### Tuning the uniaxial stress of K2SiF6 (Fm-3m) by strain along [001] under uniaxial stress

Using BLYP in SIESTA 5.4.2, I searched for the strain along [001] under uniaxial stress at which K2SiF6 (Fm-3m) has a uniaxial stress of 0.22 GPa, within 0.05 GPa. Calculations are possible at -1.6, -0.8, +0.8 and +1.6 % only, and at no other setting.

A first calculation at +1.6 % gives 0.55 GPa. The current value is too high. From physics, more stretching needs more tensile stress. The next setting is therefore +0.8 %, and there the value is 0.24 GPa. This meets the target: at +0.8 % the result is 0.24 GPa, after two runs in all.